Adjusting biaxial strain in its plane to reach a set work function for NiSb2Te4 (single layer)

Calculations with PBE in VASP serve to determine the biaxial strain in its plane at which NiSb2Te4 (single layer) reaches a work function of 4.39 eV, within 0.01 eV. Calculations can be carried out only at the following settings: 0, +1, +2 and +3 %.

At 0 %, the first run gives 4.25 eV. With the first run at the end of the available range and its result too low, all remaining candidates lie on one side. +1 % is tried next and gives 4.29 eV. Using a straight line through the last two runs, the estimate is about +3.5 %. The nearest setting, +3 %, yields 4.39 eV. Here the result falls within the tolerance, which concludes the search.